A screen of films that contain oxygen by electron affinity

Among 10 films that contain oxygen, we look for one with an electron affinity of 4.595 eV, within 0.100 eV, calculating each candidate separately with r2SCAN in GPAW. Before these calculations, all structures were relaxed with LDA. The band gap of each candidate is known from earlier calculations and is listed below.

\begin{tabular}{lrrr}
\hline
candidate & crystal structure & film & band gap (eV) \\
\hline
GeO2(0001) & P3\_221 & 11.3 Å & 3.730 \\
Hf3Sn2O10(100) & – & 9 Å, Sn at the surface & 0.964 \\
Ta2O5(110) & Cmmm & 11.0 Å & 2.887 \\
SiO2(110) & rutile & 14.7 Å & 4.766 \\
MgO(110) & – & 8 Å, Mg at the surface & 3.528 \\
Ga2O3(100) & – & 12 Å, Ga at the surface & 3.112 \\
Ga3InO6(100) & – & 12 Å, In at the surface & 2.886 \\
AlGa3O6(100) & – & 12 Å, Al at the surface & 3.512 \\
Mg3Cd2O5(110) & – & 8 Å, Cd at the surface & 1.315 \\
HfO2(100) & – & 9 Å, Hf at the surface & 3.776 \\
\hline
\end{tabular}

Among films that contain oxygen, a larger band gap mostly goes with a smaller electron affinity, according to earlier results. The search uses this to choose the next candidate.

The first candidate is SiO2(110), and its electron affinity comes out as 3.438 eV.

The result lies below the target. The next candidate therefore has a smaller band gap: MgO(110), at 3.528 eV, which gives 2.162 eV.

The result for MgO(110) moved away from the target, against the rule of thumb, so the band gap does not account for everything. The search goes on. To bring the value up, the search moves to a smaller band gap. With 0.964 eV, Hf3Sn2O10(100) is chosen, and it gives 4.623 eV.

This crystal is the one that was looked for, and the search ends here.